**Finding the share of Ni replaced by Pd that gives FeNi3 (Cu3Au type) a chosen density of states near the Fermi level**

At which share of Ni replaced by Pd does the density of states near the Fermi level of FeNi3 (Cu3Au type) reach 1.03 states/eV per atom, to within 0.01 states/eV per atom? We answer this with PBEsol calculations in the unnamed plane-wave code. We can run the calculations at 0, 16.7, 66.7, 83.3 and 100 %, and at no other settings.

The first run, at 16.7 %, gives 0.89 states/eV per atom. We are below the target and cannot yet tell which way to move, so we run at 83.3 %. The result is 0.98 states/eV per atom. That moved toward the target but not far enough. The next run, at 100 %, gives 1.03 states/eV per atom. This is within the tolerance, so the search ends here.

For reference, here are all the runs in the order they were carried out.

```
share replaced (%)  DOS within 0.4 eV of the Fermi level (states/eV per atom)
16.7                                                                     0.89
83.3                                                                     0.98
100                                                                      1.03
```